Which pressure yields an effective hole mass of 1.09 mₑ (within 0.01 mₑ) for AlBN2 (Amm2)? We answer with rev-vdW-DF2 calculations in VASP 6.6.1. Only 0, 1, 2 and 3 GPa are available as settings for the runs.

A first run at 0 GPa returns 1.22 mₑ. The run at the extreme setting returns a value above the target. This leaves settings on one side only, and the next candidate there is 2 GPa. It yields 1.13 mₑ. Through the last two results, a straight line hits the target near 2.9 GPa. At 3 GPa, the nearest setting we can use, we get 1.09 mₑ. The result meets the target 1.09 mₑ within the tolerance, and we stop here after three runs.